Selecting from crystals that contain zirconium by density of states near the Fermi level

Sought among 8 crystals that contain zirconium: a density of states near the Fermi level of 0.153 states/eV per atom, within 0.020 states/eV per atom. Candidates are calculated one at a time with LDA+SOC in GPAW 26.7.0. Geometries come from a relaxation with PBE. Each candidate with its mean atomic mass, known beforehand:

| candidate | mean atomic mass (u) |
|---|---|
| Lu2Zr3Al3 (Amm2) | 88.07 |
| ZrC (rock salt) | 51.62 |
| ZrHfMo4 (F-43m) | 108.92 |
| ZrN (rock salt) | 52.62 |
| Y2Zr3Al3 (Amm2) | 66.55 |
| Zr2TaNbN4 (P-6m2) | 64.04 |
| Zr2CuOs (P4/mmm) | 109.06 |
| ZrRu3C (Pm-3m) | 81.29 |

In earlier results for crystals that contain zirconium, mean atomic masses and densities of states near the Fermi level mostly rise together: a higher mean atomic mass usually means a higher density of states near the Fermi level. This guides the choice.

Candidate 1 is ZrRu3C, with a density of states near the Fermi level of 0.319 states/eV per atom. Above the target, so a lower mean atomic mass is tried next. Y2Zr3Al3, at 66.55 u, gives 0.855 states/eV per atom. Contrary to the rule of thumb, Y2Zr3Al3 moved the result away from the target. Something besides mean atomic mass matters here. The search goes on. Since the value is too high, we try ZrC, which has a lower mean atomic mass (51.62 u). It gives 0.152 states/eV per atom. Match found after three runs: this crystal meets 0.153 states/eV per atom within tolerance.